Our task is to find, among 8 crystals of space group I4/mmm that contain germanium, a crystal whose elastic constant C33 is 354 GPa, within 9 GPa. Each candidate is calculated in turn with PET-MAD-S 1.6, using UPET.

We start from values of formation energy that were already calculated for every candidate:

```
candidate  formation energy (eV/atom)
ThGeSe                        -1.5025
Li2GeN2                       -0.2232
HfAuGe                        -0.4641
LiHfGe                        -0.5964
NbGe2                         -0.2169
BaGe2P2                       -0.3183
HfAgGe                        -0.4233
WGe2                           0.1254
```

We let earlier results for crystals of space group I4/mmm that contain germanium guide the choice. In those, a higher formation energy mostly came with a higher elastic constant C33.

First we calculate BaGe2P2 and find 61 GPa. Too low, then, and so the next candidate should have a higher formation energy. We take WGe2 (0.1254 eV/atom) and find 368 GPa. Since we are above the target, we choose a crystal with a lower formation energy. NbGe2, at -0.2169 eV/atom, gives 358 GPa. This crystal meets the requirement, which completes the search.